# On the choice of pressure for a specified volume per atom in AlGa2P3 (I-4m2)

We determine the pressure for which the volume per atom of AlGa2P3 (I-4m2) comes to 20.709 Å³, within 0.100 Å³, by a sequence of calculations with PBE in CP2K 2026.2. At settings other than 0, 2, 4 and 8 GPa, no runs could be done.

The first run, at 4 GPa, gives 20.046 Å³. It is known that pressure lowers the volume per atom. With the current value too low, the search therefore moves to 2 GPa, where the result is 20.495 Å³.

The change was in the right direction but insufficient, so the setting is moved further to 0 GPa. This gives 20.996 Å³. Between the adjacent settings 0 GPa and 2 GPa the result passes the target of 20.709 Å³ without either value lying within the tolerance. The nearest result is that of 2 GPa, 20.495 Å³. Interpolating linearly, the target would be reached at about 1.1 GPa.